For Pb2TeS (P4/nmm), the lattice parameter c depends on the pressure. The search seeks a lattice parameter c of 12.37 Å, within 0.02 Å. The calculations use VASP 6.6.1 with r2SCAN. The possible settings are 0, 1.5, 3 and 4.5 GPa. Values between them were not calculated.

At 0 GPa, the first result is 12.50 Å. The last result was too high. In general, pressure usually shortens the lattice parameters. This led to 3 GPa as the next setting, with a result of 12.27 Å. The last two runs define a straight line. It meets the target at about 1.7 GPa. The next run is at 1.5 GPa, the nearest setting. The result is 12.38 Å. This is close enough to the target. The search took three runs in all.

All runs are given in the following table. They appear in the order in which they were made.

| pressure (GPa) | c (Å) |
|---|---|
| 0 | 12.50 |
| 3 | 12.27 |
| 1.5 | 12.38 |